Screening crystals of space group P-43m by mean nearest-neighbour distance

Among 9 crystals of space group P-43m, we look for a mean nearest-neighbour distance of 2.893 Å within 0.020 Å, computing each candidate with MACE-MPA-0 in MACE. The mean atomic mass is already known for every candidate. The table lists it:

\begin{tabular}{lr}
\hline
candidate & mean atomic mass (u) \\
\hline
Sn3C5 & 52.02 \\
Be4TeSe3 & 50.07 \\
MgCd3Se4 & 84.68 \\
Au4SO & 139.32 \\
GaIn3As4 & 89.23 \\
CdHg3Te4 & 153.07 \\
Mg3Ni3As4 & 54.87 \\
RbHfCu3Se4 & 85.61 \\
In4SbAs3 & 100.73 \\
\hline
\end{tabular}

For crystals of space group P-43m, earlier results link a higher mean atomic mass with a larger mean nearest-neighbour distance in most cases. The next choice relies on this.

For In4SbAs3, the first candidate, we obtain a mean nearest-neighbour distance of 2.717 Å.

Too low. Next comes Au4SO, with a higher mean atomic mass of 139.32 u. We obtain 2.138 Å.

The result for Au4SO moves away from the target, against the rule of thumb. The mean atomic mass is not all that counts. We continue the search. Since the result is too low, we go to a higher mean atomic mass: CdHg3Te4, at 153.07 u, gives 2.881 Å.

The value meets the target of 2.893 Å within the tolerance, so this crystal is the one we want.